The task is to find, among 11 crystals that contain copper, a crystal with a shear modulus of 21 GPa, within 1 GPa. The shear modulus is computed for one candidate after another, using PET-MAD-S 1.6 in UPET. Earlier calculations provide one number per candidate, the volume per atom. The table shows them.

```
candidate,volume per atom (Å³)
Cu5SeS4 (R3m),17.78
Cd3Cu5 (Pmm2),14.99
CuAg2Sn (P3m1),18.05
CoCuSeO (R3m),13.94
GaCuS2 (P3m1),18.84
CdCu2SnSe2S2 (Pc),22.82
Cu2PtO4 (I4_1/a),10.72
Mg4CuAu3Sn4 (P-43m),21.63
ScCu2 (I4/mmm),14.92
CuAg3I4 (P-43m),33.15
Al3Cu4Ag3 (P3m1),14.48
```

Earlier results for crystals that contain copper show a trend. Those with a larger volume per atom mostly have a lower shear modulus. We use this to guide the choice.

The search begins with Cu2PtO4, which gives 46 GPa. That value is too high. A larger volume per atom should help, so we try CdCu2SnSe2S2 (22.82 Å³). The result is 22 GPa. This lies within the tolerance. The search therefore stops at this crystal.